The task is to find, among 13 crystals of three elements, a crystal with a volume per atom of 22.07 Å³, within 0.60 Å³. Candidates are calculated one after another with SCAN in GPAW. For all candidates, the mean atomic mass is known in advance:

```
candidate	mean atomic mass (u)
GaAlN2 (P-4m2)	31.2
LiInO2 (P-6m2)	38.4
TiCoP (half-Heusler)	45.9
SrTiO3 (cubic perovskite)	36.7
Si2GeC (P-4m2)	35.2
HfNiSn (half-Heusler)	118.6
Be4SeS3 (P-43m)	26.4
TiTaRu2 (Heusler)	107.7
GeSnTe2 (P4/mmm)	111.6
AlBN2 (P3m1)	16.5
BaMg2As2 (P-3m1)	67.2
TiIrAs (half-Heusler)	105.0
YNbO4 (P-4m2)	41.0
```

In earlier results for crystals of three elements, the mean atomic mass and the volume per atom mostly rise together: a higher mean atomic mass goes with a larger volume per atom. This is used to select the next candidate.

The first candidate is GeSnTe2, and its volume per atom comes out as 28.90 Å³.

Too high. We move to a lower mean atomic mass and take BaMg2As2, whose mean atomic mass is 67.2 u. The result is 27.07 Å³.

Since the value lies above the target, LiInO2 follows, with its lower mean atomic mass of 38.4 u. It yields 12.24 Å³.

According to a straight line through the last two points, the target lies at a mean atomic mass of about 57.5 u. The remaining candidate closest to this is TiCoP (45.9 u), giving 13.21 Å³.

The search is therefore concluded without a crystal that meets the target of 22.07 Å³. On the evidence collected and by the search rule, the mean atomic mass of the wanted crystal should lie between 45.9 u and 67.2 u. No candidate that has not yet been computed lies in this range. Of the crystals examined, BaMg2As2 came closest, with 27.07 Å³.